# Dependence of the minimum optical phonon frequency of NiAs (NiAs type) on biaxial strain in the (0001) plane

The biaxial strain in the (0001) plane at which the minimum optical phonon frequency of NiAs (NiAs type) reaches 147 cm⁻¹, within 1 cm⁻¹, is sought by calculations with PBE in CP2K. Only the settings -3, -2, -1 and 0 % are available for runs.

At 0 %, a value of 122 cm⁻¹ is obtained in the first run. The first run was made at one end of the available settings, and its value was too low. Only settings on one side remain, so -1 % was run next. It gave 135 cm⁻¹. From a straight line through the two most recent results, the target is expected near -1.9 %. At -2 %, the closest available setting, 142 cm⁻¹ is obtained. A straight line through the last two runs reaches the target at about -2.7 %. The nearest available setting, -3 %, gives 147 cm⁻¹. This lies within the tolerance of the target, and the search is stopped here.

The runs described above are collected in the following table in chronological order.

| strain (%) | min. optical phonon at Γ (cm⁻¹) |
|---|---|
| 0 | 122 |
| -1 | 135 |
| -2 | 142 |
| -3 | 147 |